The mean nearest-neighbour distance of GaIn3As2P2 (Cm) is to be brought to 2.5338 Å, within 0.0020 Å, by adjusting the biaxial strain in the (010) plane. All runs use PBE in VASP. The runs were restricted to -1.6, -0.8, 0, +0.8 and +1.6 %, and no other settings can be evaluated.

The search begins at +1.6 %, which gives 2.5447 Å.

At this stage the result is too high. It is known that stretching a crystal usually moves its atoms apart. The search therefore moves to +0.8 %, where the value is 2.5332 Å. With this result inside the tolerance, the search stops.